At which strain along [11-20] under uniaxial stress does the volume per atom of BiSbSe3 (R3m) reach 27.22 Å³, within 0.01 Å³? Calculations with MACE-MPA-0+D3(BJ) in MACE answer this. Runs are possible only at -1.5, -1, -0.5 and 0 %.

First run: at 0 %, the value is 27.29 Å³.

The value so far is too high. We know that stretching a crystal usually gives it more volume. This points to -1 % as the next setting. It gives 27.22 Å³.

The target of 27.22 Å³ is reached at -1 %, where the value is 27.22 Å³.